For ScGaS3 (P3m1), the pressure is varied until the lattice parameter a comes to 3.6916 Å, within 0.0020 Å. The calculations use MACE-MPA-0+D3(BJ) in MACE. The available settings are 0, 0.5, 1 and 1.5 GPa, and runs at any other setting are not possible.

Run 1, at 0 GPa: 3.7129 Å. Because pressure usually shortens the lattice parameters, a value that is too high calls for a move toward 0.5 GPa. That run gives 3.7039 Å. From the last two runs, a linear estimate gives roughly 1.18 GPa. The closest setting that can be used is 1 GPa. It yields 3.6954 Å. Still short of the target in the same direction, so the next run is at 1.5 GPa. It gives 3.6873 Å. Between the neighbouring settings 1 GPa and 1.5 GPa the result passes through 3.6916 Å, yet neither is within tolerance. The nearer of the two is 1 GPa, giving 3.6954 Å. The linear estimate for the target is about 1.23 GPa.

The table lists every run above in the order of execution.

```
pressure (GPa)   a (Å)
0               3.7129
0.5             3.7039
1               3.6954
1.5             3.6873
```